**Exercise: choosing among crystals that contain lead by band gap**

Among 12 crystals that contain lead, we seek a band gap of 3.49 eV, within 0.10 eV. Each trial is one r2SCAN calculation in VASP. All crystal structures had first been relaxed with PBEsol. For each candidate, the mean atomic mass is given:

| candidate | mean atomic mass (u) |
|---|---|
| GeSnPb7C7 (P3m1) | 108 |
| SrZr2PbO6 (P4/mmm) | 57 |
| MgPb2Se2S (Cmc2_1) | 105 |
| ZnPbTe2 (R3m) | 132 |
| NbPb2BiO6 (P4/mmm) | 81 |
| CaLaSn5Pb (Pmmm) | 122 |
| MgPb3S4 (R-3m) | 97 |
| ZrSnPb2O6 (Cm) | 72 |
| GeSn2Pb5 (Pmm2) | 168 |
| TiSnPb2O6 (R3m) | 68 |
| Sr2HfPbO6 (Pmm2) | 66 |
| Si5Ge6Pb (P3m1) | 65 |

Earlier results for crystals that contain lead show that a higher mean atomic mass mostly goes with a smaller band gap. This guides the choice.

The first candidate is MgPb2Se2S, with a band gap of 1.32 eV. This is too low, so a crystal with a lower mean atomic mass comes next: Si5Ge6Pb, with a mean atomic mass of 65 u. It gives 0.00 eV. Si5Ge6Pb goes the wrong way, contrary to the rule of thumb. So mean atomic mass is not the whole story. We go on. To bring the value up, we choose a lower mean atomic mass. SrZr2PbO6 has 57 u and gives 3.55 eV. The search ends here: this crystal is the one sought, after three runs.